Lattice parameter a of WMoO6 (I4/mmm) as a function of pressure

Calculations with MACE-MPA-0 in MACE locate the pressure that brings the lattice parameter a of WMoO6 (I4/mmm) to 5.39 Å, within 0.01 Å. The runs are restricted to 0, 2.5, 5 and 7.5 GPa.

At 0 GPa the result is 5.45 Å.

With the current value too high, the search moves to 2.5 GPa, because pressure usually shortens the lattice parameters. This setting gives 5.43 Å.

By a straight line through the two latest runs, the target lies at about 7.5 GPa, so 7.5 GPa is next, giving 5.39 Å.

This is within the tolerance of the target, and the search ends.